At what share of In replaced by Al does the Debye temperature of In4As3P (Amm2) reach 289.0 K, to within 7.0 K? We answer this with calculations using SevenNet-l3i5 in SevenNet 0.13.0. We are restricted to the settings 0, 25, 50, 75 and 100 %, and no other runs can be performed.

The first run, at 75 %, gives 329.5 K. That lies too high, but with only one result we cannot yet tell which way to move. A second run at 25 % gives 264.5 K. A linear estimate from the last two points puts the target at roughly 44 %, so the next run is at 50 %, the nearest setting we can use. It yields 289.8 K. Since this is close enough to the target of 289.0 K, no further runs are needed.